This search looked for the biaxial strain in the (0001) plane that brought the volume per atom of Al3Ga2InN6 (P3m1) to 11.594 Å³, with a tolerance of 0.020 Å³, using SevenNet-0 in SevenNet. Only the settings -2.25, -1.5, -0.75 and 0 % were available for the runs.

Starting at 0 %, the calculated value was 11.846 Å³. Because stretching a crystal usually gives it more volume, a result that was too high indicated which side to search next. The workflow ran -1.5 % and obtained 11.602 Å³. This value was accepted as within the tolerance, which ended the search.